The aim is a transverse strain of −0.12 % for SiC (R3m), within 0.02 %. The strain along [1-100] under uniaxial stress required is searched for with PBEsol in the unnamed code. No settings other than -1.5, -0.75, +0.75 and +1.5 % were considered in the runs.

Starting at +1.5 %, a value of −0.22 % is obtained. It is known that a crystal that is stretched in one direction usually shrinks across it. As the current value is too low, +0.75 % is run next and gives −0.11 %. This is within the tolerance, and the search is ended.